Which of 10 crystals of four elements has a minimum direct gap of 2.2 eV, within 0.1 eV? The minimum direct gap is calculated with PBE in CP2K, one candidate at a time.

The formation energy of each candidate, known from earlier calculations:

| candidate | structure | formation energy (eV/atom) |
|---|---|---|
| Ba2SrTi3O9 | Amm2 | −3.1175 |
| CaZrAg2Te4 | Cmm2 | −0.7928 |
| Ti2SnPb3O9 | Cm | −1.9721 |
| CdPb2SeS2 | P3m1 | −0.5587 |
| Zr2HfSiO8 | C222 | −3.1356 |
| Sr2NbBiO6 | Pmm2 | −2.3391 |
| La2LuAlO6 | Cm | −3.1768 |
| TiGeN2O | Cc | −1.1392 |
| Li4SiGeS6 | Cm | −0.9836 |
| Sc2TiPbO6 | P4/mmm | −2.1843 |

The choice is guided by earlier results for crystals of four elements: where the formation energy is higher, the minimum direct gap is mostly smaller.

1. First: CdPb2SeS2, with a minimum direct gap of 0.6 eV.
2. To bring the value up, Ti2SnPb3O9 follows, whose formation energy of −1.9721 eV/atom is lower. Result: 2.1 eV.

This crystal is the one looked for, found after two runs.